At what pressure does the density of Cs2PtCl6 (Fm-3m) come to 4.773 g/cm³, to within 0.040 g/cm³? I looked for it with PBEsol, run in Quantum ESPRESSO 7.5. At the moment the only settings I can compute are 0, 1, 2, 3 and 4 GPa.

Starting at 0 GPa, I got 4.240 g/cm³. Right now the value is too low. Since pressure raises the density, I moved to 2 GPa. The value there is 4.766 g/cm³. That result meets the target within the tolerance. No further runs are needed.